# InF3 (R-3c): matching a target minimum direct gap through the pressure

In this example we wanted to know at which pressure the minimum direct gap of InF3 (R-3c) reached 4.254 eV, within 0.007 eV. We answered this with PBEsol calculations in FLEUR. We did not relax the structures in this step. They had already been relaxed with r2SCAN. We restricted ourselves to 0, 5, 10 and 15 GPa, because no calculations could be carried out at any other setting.

At 0 GPa, the first calculation gave 4.192 eV.

We had started at one end of the range, and the result there was already too low. Because no setting lay further out on that side, the search could only continue in the other direction. The next run used 5 GPa and returned 4.197 eV.

Still short of the target, we kept going in the same direction to 10 GPa. The result was 4.255 eV.

The value lay within the tolerance, and the search was complete after three runs.

Here are all of the runs from this walkthrough, listed in the order they were made.

| pressure (GPa) | minimum direct gap (eV) |
|---|---|
| 0 | 4.192 |
| 5 | 4.197 |
| 10 | 4.255 |